### HfPtSe2S2 (P2/m): setting the band gap by changing the shear strain between [001] and [010]

This search looks for the shear strain between [001] and [010] at which the band gap of HfPtSe2S2 (P2/m) comes to 0.24 eV, within 0.01 eV. Each run uses LDA in GPAW 26.7.0. The crystal structures were relaxed beforehand with another method, PBE+D3(BJ). Only the values 0, +1.12, +2.25 and +3.38 % can be sampled in the calculations.

The starting point is 0 %. It gives 0.34 eV. Run one used the outermost setting, and the value came out too high. The remaining settings are all on one side. The search moved to +2.25 %. This run gave 0.29 eV. The last step went the right way but not far enough. The next run is at +3.38 %, further on, and gives 0.24 eV. This value is close enough to the target. The search is complete after three runs.